Candidate search for a given minimum direct gap among crystals that contain indium

Target: a minimum direct gap of 1.36 eV, within 0.03 eV, among 11 crystals that contain indium. Candidates are calculated one at a time with PBEsol in Quantum ESPRESSO.

The table below lists the formation energy of every candidate, taken from earlier calculations.

```
candidate	structure	formation energy (eV/atom)
Ga2In3As2P3	Imm2	-0.24
InAlN2	R-3m	-0.49
ScInS2	R-3m	-1.35
InAgW2O8	P2	-1.81
YSc3InN5	R3m	-1.57
Ga2InBN4	Pm	-0.36
AlIn2N3	Imm2	-0.48
Al2In2As3P	Cm	-0.32
GaInAg2O4	P-3m1	-1.13
Al2In3As2P3	Imm2	-0.31
GaIn2P3	Cm	-0.25
```

Earlier results for crystals that contain indium show that those with a higher formation energy mostly have a smaller minimum direct gap. This guides the choice of candidates. The search begins with GaInAg2O4, which gives 1.24 eV. That is too low. Next comes a crystal with a lower formation energy: ScInS2, at −1.35 eV/atom. It gives 1.11 eV. For ScInS2 the result moved the wrong way. This shows that formation energy alone does not determine the outcome. The search continues. As the value is too low, a candidate with a lower formation energy is selected, namely YSc3InN5, with −1.57 eV/atom. Its result is 1.22 eV. Below target. InAgW2O8, whose formation energy is lower at −1.81 eV/atom, gives 1.35 eV. This crystal satisfies the search for 1.36 eV. Total: four runs.